Films with (110) faces: selection by ionisation energy

This search covers 10 films with (110) faces. The target is an ionisation energy of 5.450 eV, within 0.200 eV, calculated with LDA in VASP for one candidate at a time. Before these calculations, the structures were relaxed with HSE06, which is not the method used here.

Earlier calculations give the band gap of each candidate, listed below.

<table>
<tr><th>candidate</th><th>crystal structure</th><th>film</th><th>band gap (eV)</th></tr>
<tr><td>Sr2MgSb2(110)</td><td>Cmc2_1</td><td>9.2 Å</td><td>0.7</td></tr>
<tr><td>ZrO2(110)</td><td>P2_1/c</td><td>10.9 Å</td><td>3.7</td></tr>
<tr><td>Ba2Sn3O8(110)</td><td>C2/m</td><td>17.1 Å</td><td>2.0</td></tr>
<tr><td>ZnMoO4(110)</td><td>P2/c</td><td>7.2 Å</td><td>2.7</td></tr>
<tr><td>Mg3BN3(110)</td><td>P4/mmm</td><td>8.7 Å</td><td>0.6</td></tr>
<tr><td>MgZnSe2(110)</td><td>I-42d</td><td>8.2 Å</td><td>2.2</td></tr>
<tr><td>HfO2(110)</td><td>P2_1/c</td><td>3.6 Å</td><td>3.9</td></tr>
<tr><td>MgF2(110)</td><td>rutile</td><td>16.4 Å</td><td>5.8</td></tr>
<tr><td>CuBSe2(110)</td><td>I-42d</td><td>9.3 Å</td><td>1.2</td></tr>
<tr><td>CdZnS2(110)</td><td>I-42d</td><td>7.9 Å</td><td>1.8</td></tr>
</table>

Among films with (110) faces, a larger band gap has in earlier results mostly gone with a higher ionisation energy. The search makes use of this.

1. The search begins with ZnMoO4(110). Its ionisation energy is calculated as 8.233 eV.
2. As the value is above the target, Mg3BN3(110) is tried next, having a smaller band gap (0.6 eV). It yields 4.128 eV.
3. From a straight line through the last two points, a band gap of about 1.3 eV is expected to meet the target. CuBSe2(110) comes closest at 1.2 eV and gives 5.342 eV.

This lies within the tolerance of the target, and the crystal is the one looked for. The search ends after three runs.